## Tuning the in-plane stress of ZrO2 (P4_2/nmc) by biaxial strain in the (001) plane

For ZrO2 (P4_2/nmc), the in-plane stress depends on the biaxial strain in the (001) plane. Using PBEsol in VASP, we search for the biaxial strain in the (001) plane that gives 7.156 GPa, within 1.000 GPa. Consider only -2.4, -1.2, +1.2 and +2.4 %, since runs at any other setting are not possible here.

We begin at -2.4 % and obtain -14.708 GPa. The current result is too low. It is known that more stretching needs more tensile stress. The search therefore moves to -1.2 %, which gives -7.095 GPa. The line through the two most recent results meets the target at roughly +1.0 %. Rounded to an available setting, this is +1.2 %, giving 6.556 GPa. The value is accepted. In total, three runs were made.

The runs described above are listed below in the order in which they were made.

```
strain (%),in-plane stress (GPa)
-2.4,-14.708
-1.2,-7.095
1.2,6.556
```